**A search among crystals of space group Pm for a chosen mean nearest-neighbour distance**

I sought, among 10 crystals of space group Pm, a crystal with a mean nearest-neighbour distance of 2.39 Å within 0.01 Å. The mean nearest-neighbour distance was computed with PBE in SIESTA, one candidate at a time. For each candidate the mean atomic mass is already known. It is listed in the following table.

\begin{tabular}{lr}
\hline
candidate & mean atomic mass (u) \\
\hline
HfWO5 & 63.2 \\
Ni2Pt2Si3Ge & 83.1 \\
Ti2PdPtGe4 & 86.0 \\
ZrHfTa2Si4 & 93.0 \\
HgPb3SeS3 & 124.7 \\
Pt5IrSiGe2 & 149.0 \\
Co2Ni2SiGe3 & 60.2 \\
Ni4CuAgBi2 & 103.0 \\
Co3PdSi2Ge2 & 60.6 \\
Mg3CdCo2Te6 & 89.1 \\
\hline
\end{tabular}

Earlier results for crystals of space group Pm show that those with a higher mean atomic mass mostly have a larger mean nearest-neighbour distance. I use this to guide the choice of the next candidate. A first calculation, for HgPb3SeS3, gives 2.77 Å. Since the value exceeds the target, the next candidate should have a lower mean atomic mass. I chose Ni2Pt2Si3Ge (83.1 u) and obtained 2.38 Å. I stop here, since this crystal meets the target of 2.39 Å.